The question is which shear strain between [11-20] and [0001] brings the minimum optical phonon frequency of KNaF2 (R-3m) to 126 cm⁻¹, within 1 cm⁻¹. Calculations with PBEsol in VASP 6.6.1 answer it. The available settings are 0, +2.25, +4.5 and +6.75 %. No others can be run.

The first run, at +2.25 %, gives 130 cm⁻¹. Too high. A probe at 0 % is needed to find the direction. It yields 136 cm⁻¹. Fitting a straight line to the last two points puts the target at about +3.8 %. The run at +4.5 %, the nearest option, gives 124 cm⁻¹. No available setting hits 126 cm⁻¹ within the tolerance. The target lies between the results for +2.25 % and +4.5 %. The closest is +4.5 %, with 124 cm⁻¹. Interpolating linearly between +2.25 % and +4.5 % gives about +3.8 %.

The table lists every run described above, in the order made.

```
strain (%),min. optical phonon at Γ (cm⁻¹)
2.25,130
0,136
4.5,124
```